**Search over pressure for a target density of states near the Fermi level of TiNb (R-3m)**

It is to be determined at which pressure the density of states near the Fermi level of TiNb (R-3m) is 1.600 states/eV per atom, with a tolerance of 0.005 states/eV per atom. PBE calculations in Elk 10.4.9 are used for this. The runs are limited to 0, 2.5, 5 and 10 GPa, and no other settings can be calculated.

A first run was made at 0 GPa, giving 1.631 states/eV per atom.

Since the first run, at an extreme setting, gave a value that was too high, the settings on one side only are left. The next run is made with 2.5 GPa, giving 1.603 states/eV per atom. As the target is reached within the tolerance, the search is stopped. Two runs were made in all.